This search covered 10 point defects in crystals that contain molybdenum and sought a change in volume per atom of 0.63 %, within 0.10 %. Each candidate was calculated individually with rev-vdW-DF2 using VASP. The following table lists the candidates together with their distance to the site's neighbours, taken from earlier calculations.

| candidate | crystal structure | defect | mean distance to neighbours (Å) |
|---|---|---|---|
| WMo3Te8 | P-6m2 | Sb-doped, cell of 36 atoms | 2.749 |
| CrMoSe2S2 | P3m1 | 12.5% P | 2.413 |
| W3MoTe8 | P-6m2 | Sb-doped, cell of 36 atoms | 2.960 |
| ReMo3S8 | Pmm2 | 6.25% As | 2.560 |
| MoSe2 | R3m | S-doped, cell of 36 atoms | 2.413 |
| VMo3Te6S2 | Pmm2 | 16.7% Bi | 2.904 |
| WMoS4 | Pmma | N-doped, cell of 24 atoms | 2.013 |
| WMo2Te6 | P3m1 | Fe-doped, cell of 36 atoms | 2.655 |
| MoSnSe4 | P-6m2 | As-doped, cell of 24 atoms | 2.603 |
| TaMoSe2S2 | P-6m2 | Cl-doped, cell of 24 atoms | 2.575 |

The selection relied on a trend observed earlier for point defects in crystals that contain molybdenum: where the distance to the site's neighbours was larger, the change in volume per atom was mostly larger as well. The first candidate was S-doped MoSe2, with a calculated change in volume per atom of −0.47 %. The value lay below the target, and the search moved to a larger distance to the site's neighbours. The candidate As-doped MoSnSe4, with a distance to the site's neighbours of 2.603 Å, gave −1.90 %. Against the expected tendency, As-doped MoSnSe4 gave a value further from the target. The distance to the site's neighbours was therefore not the only factor, and the search went on. As the result was too low, Sb-doped W3MoTe8 followed, with a larger distance to the site's neighbours of 2.960 Å. It gave 2.44 %. Drawing a straight line through the last two results gave an estimated distance to the site's neighbours of about 2.811 Å. The closest remaining candidate was Sb-doped WMo3Te8, with 2.749 Å, which gave −0.78 %. A linear estimate from the last two results indicated a distance to the site's neighbours of about 2.841 Å. The nearest remaining candidate, VMo3Te6S2 with 16.7% Bi (2.904 Å), yielded 0.68 %. The search among crystals ended here, as this candidate matched the target within the tolerance.